### Tuning the volume per atom of HfCo6Si2Ge4 (P-6m2) by biaxial strain in the (11-20) plane

The question is at which biaxial strain in the (11-20) plane the volume per atom of HfCo6Si2Ge4 (P-6m2) comes to 12.65 Å³ to within 0.03 Å³. It is answered by calculations with MACE-MPA-0 in MACE. The available settings are limited to -2, -1, 0, +1 and +2 %, and each run uses one of these.

Starting at 0 %, the calculation yields 12.90 Å³. At this stage the result is too high, and stretching a crystal usually gives it more volume. Setting -1 % is therefore run next. It gives 12.74 Å³. On a linear estimate the target lies at about -1.6 %. Of the settings available, -2 % is nearest. It gives 12.58 Å³. The search ends without a match. Settings -2 % and -1 % are adjacent, and their results bracket the target of 12.65 Å³, yet both fall outside the tolerance. The closest is -2 %, giving 12.58 Å³. Linear interpolation between them places the target at about -1.6 %.